The search seeks, among 12 crystals that contain barium, one with a formation energy of -3.40 eV/atom to within 0.09 eV/atom, calculating each candidate in turn with PBEsol in SIESTA.

From earlier calculations, the candidates have the following mean nearest-neighbour distances.

| candidate | structure | mean nearest-neighbour distance (Å) |
|---|---|---|
| Ba2SrTi3O9 | Cmmm | 2.13 |
| Ba2TiSnO6 | Pmm2 | 2.14 |
| BaCaTi2O6 | P4/mmm | 2.10 |
| Ba4Bi3 | I-43d | 3.52 |
| Ba3CaN2O | P4/mmm | 2.51 |
| BaRuSO2 | P4/mmm | 2.28 |
| BaSrRu2O6 | Imm2 | 2.11 |
| Ba2SnPbO6 | I4/m | 2.23 |
| BaCuPbO4 | I4mm | 2.12 |
| Ba2WPbO6 | I4/m | 2.14 |
| BaMg2Al2 | Cm | 2.92 |
| BaSb2O6 | P-31m | 2.10 |

Candidates are selected according to a trend among crystals that contain barium: earlier results show that a larger mean nearest-neighbour distance mostly goes with a higher formation energy.

Starting with Ba2SnPbO6, the result is -2.16 eV/atom. To lower the result, BaCaTi2O6, with a smaller mean nearest-neighbour distance of 2.10 Å, is calculated next: -3.36 eV/atom. This crystal meets the criterion, and the search concludes after two runs.